We want to find which of 8 crystals that contain tin has a band gap of 4.99 eV, within 0.03 eV. We calculate the band gap for one candidate at a time with PBE0+D3(BJ) in the unnamed plane-wave code. Before these calculations, we relax the crystal structures with PBEsol.

The following table gives the mean atomic mass for each candidate, which is known before the search.

| candidate | structure | mean atomic mass (u) |
|---|---|---|
| BaSrZrSnO6 | I4/mmm | 53 |
| TiSi3Sn2O12 | P2 | 31 |
| Sr2ZrSnO6 | P4/mmm | 48 |
| Sr2TiSnO6 | Pmm2 | 44 |
| Ba3SrZr2Sn2O12 | I4mm | 56 |
| BaSr3Zr2Sn2O12 | I4mm | 51 |
| Ba2ZrSnO6 | P4/mmm | 58 |
| Sr2TiSnO6 | I4/m | 44 |

Earlier results show a trend for crystals that contain tin. When their mean atomic mass is higher, their band gap is mostly smaller, so I let this guide the choice.

The first candidate is Ba3SrZr2Sn2O12, and its band gap is 4.87 eV. To raise the result, we look for a crystal with a lower mean atomic mass. BaSrZrSnO6, at 53 u, gives 4.99 eV. That is close enough to 4.99 eV, and the search ends with this crystal.